### Tuning the volume per atom of BiSBr (Pnma) through the strain along [010] under uniaxial stress

Which strain along [010] under uniaxial stress brings the volume per atom of BiSBr (Pnma) to 26.93 Å³, within 0.01 Å³? PBE+D3(BJ) calculations in VASP give the answer. Runs are possible only at 0, +0.75, +1.5 and +2.25 %.

First run at 0 %: 26.80 Å³. Stretching a crystal usually gives it more volume. With the current value too low, the next setting is +0.75 %, which yields 26.85 Å³. From the last two runs, a straight line points to about +1.95 %. Running at the nearest setting, +2.25 %, gives 26.93 Å³. With this result inside the tolerance, the search is complete.